### The mean nearest-neighbour distance of NbAl2Ni (I-4m2) as a function of shear strain between [110] and [001]

This exercise finds the shear strain between [110] and [001] giving NbAl2Ni (I-4m2) a mean nearest-neighbour distance of 2.6664 Å, within 0.0007 Å. All runs are PBEsol calculations in the unnamed code. The calculations can be set up for the following settings and no others: 0, +1.5, +3 and +4.5 %.

Starting at 0 % gives 2.6680 Å. The first result, taken at an end of the range, was too high. This leaves only one direction open. Running with +3 % gives 2.6612 Å. The target is bracketed by 0 % and +3 %. A run at +1.5 % gives 2.6646 Å. The search ends without a setting inside the tolerance. The results for 0 % and +1.5 %, which are neighbours, enclose the target of 2.6664 Å. Of these, 0 % comes closest with 2.6680 Å. Drawing a straight line between them gives about +0.7 % for the target.

The table below lists all runs described above, in the order in which they were made.

| strain (%) | mean nearest-neighbour distance (Å) |
|---|---|
| 0 | 2.6680 |
| 3 | 2.6612 |
| 1.5 | 2.6646 |